The aim is to find the strain along [001] under uniaxial stress at which the uniaxial stress of GePb4C3 (Amm2) reaches -0.7 GPa, within 0.1 GPa. This is determined by calculations with PBEsol in VASP. Calculations can be carried out only at the following settings: -2, -1, +1 and +2 %.

The initial run is made at +2 % and gives 1.4 GPa. At this stage the result was too high. It is known that more stretching needs more tensile stress. Accordingly, the search moved to +1 %, where the calculated value was 0.7 GPa. A linear estimate from the last two runs places the target near -1.0 %. The closest available setting is -1 %, which gives -0.7 GPa. As this is within the tolerance of the target value, no further runs were made. The search required three runs.